## Progress report: searching films that contain antimony for a given ionisation energy

Among 14 films that contain antimony, I am looking for one with an ionisation energy of 5.39 eV, within 0.02 eV. I calculate the ionisation energy one candidate at a time with r2SCAN in VASP. Earlier calculations already provide the mean nearest-neighbour distance of each candidate. I list these values here.

```
candidate           crystal structure    film  mean nearest-neighbour distance (Å)
Al3Ga2Sb5(100)                   Imm2   6.5 Å                                2.659
Al3Ga3Sb2As3P(010)                 Cm   6.1 Å                                2.452
AlIn2SbAs2(100)                  Imm2   6.4 Å                                2.590
BSb(110)                  zinc blende   3.7 Å                                2.194
Al3Sb2As(010)                    Imm2   6.4 Å                                2.542
InSb(11-20)                  wurtzite   6.9 Å                                2.825
Al2GaInSb4(010)                    Cm   6.6 Å                                2.680
In2SbAs(11-20)                   P3m1   4.4 Å                                2.643
AlInSbP(11-20)                   P3m1   6.4 Å                                2.461
CaCuSb(11-20)                P6_3/mmc   8.8 Å                                2.693
AlGaSbAs(11-20)                  P3m1   8.4 Å                                2.480
B3Sb2As(100)                     Imm2   3.6 Å                                2.056
CsSbF6(11-20)                     R-3   3.8 Å                                2.039
NaMgSb(101)                    P4/nmm  11.8 Å                                2.937
```

For films that contain antimony, the ionisation energy is mostly lower where the mean nearest-neighbour distance is larger, according to earlier results. This guided my choice. The first candidate is CaCuSb(11-20), with an ionisation energy of 4.04 eV. Since the result is too low, I moved to Al3Ga3Sb2As3P(010), whose mean nearest-neighbour distance is smaller at 2.452 Å. The result is 5.42 eV. Drawing a straight line through the two latest results suggests a mean nearest-neighbour distance of roughly 2.457 Å. The closest remaining crystal is AlInSbP(11-20), at 2.461 Å, which yields 5.37 eV. This crystal is the one that matches the target of 5.39 eV, so the search is complete.